A crystal with a target energy of the first bright exciton from a set of crystals that contain oxygen

Among 11 crystals that contain oxygen, we search for one with an energy of the first bright exciton of 2.8 eV, within 0.2 eV. Candidates are calculated one at a time with G0W0+BSE in VASP. The underlying structures come from a prior relaxation with r2SCAN.

For all candidates, the mean atomic mass is known beforehand:

| candidate | structure | mean atomic mass (u) |
|---|---|---|
| SbNO | Cc | 51 |
| MgTiO3 | R3c | 24 |
| CaMoO4 | I4_1/a | 33 |
| MgO | R-3m | 20 |
| ZnO2 | Pa-3 | 32 |
| GeO2 | P3_121 | 35 |
| ZrSiO4 | I4_1/amd | 31 |
| Zr2SiGeO8 | I-4m2 | 34 |
| Ti3GeO8 | P-4m2 | 29 |
| SrBi2O6 | P-31m | 67 |
| WSnO5 | C2 | 55 |

For crystals that contain oxygen, earlier results show that a higher mean atomic mass mostly goes with a lower energy of the first bright exciton, and the choice of candidates follows this.

1. WSnO5 comes first and gives 3.9 eV.
2. Since the value exceeds the target, SrBi2O6 follows, with a higher mean atomic mass (67 u) and a result of 2.7 eV.

This lies within tolerance, so this crystal is the one sought.